The aim is to find, among 9 crystals of space group I4/mmm that contain oxygen, a crystal with a band gap of 1.21 eV, accepted within 0.08 eV. Each candidate is calculated separately with TM, using VASP. For each candidate, the volume per atom is already known from previous calculations and is listed below.

```
candidate  volume per atom (Å³)
Ti2N2O                   14.291
Hf2N2O                   17.157
Ba2SnO4                  16.498
Sr2VO4                   13.195
Ca2VO4                   11.989
Sr2MoO4                  14.120
Zr2N2O                   17.804
Sr3Ga2O6                 13.732
Sr2WO4                   14.228
```

For crystals of space group I4/mmm that contain oxygen, earlier results indicate that the band gap is mostly larger where the volume per atom is larger. The search uses this to decide which candidate to try.

The search begins with Hf2N2O, which gives 2.00 eV.

Because the value is too high, the search turns to Ba2SnO4, which has a smaller volume per atom (16.498 Å³). The calculation gives 2.90 eV.

The value for Ba2SnO4 went in the wrong direction, despite what the volume per atom suggested. The volume per atom alone does not fix the result, so the search carries on. Because the value is too high, the search turns to Sr3Ga2O6, which has a smaller volume per atom (13.732 Å³). The calculation gives 1.22 eV.

This crystal is the one that was looked for, so the search ends here.